This entry determines the thickness of a film with (100) faces at which MgSiO3 (C2/m) attains an electron affinity of 3.67 eV, within a tolerance of 0.01 eV. The calculations use PBE and were run in CP2K. These calculations start from structures that had been relaxed with PBEsol. It should be understood that results can be obtained solely at 5.2, 10.3, 15.5 and 20.7 Å.

The first run, at 15.5 Å, gives 3.54 eV.
The result lies below the target. To establish which way to move, a second run is made at 5.2 Å, yielding 3.68 eV.
The deviation from the target is within the tolerance, and the search ends here.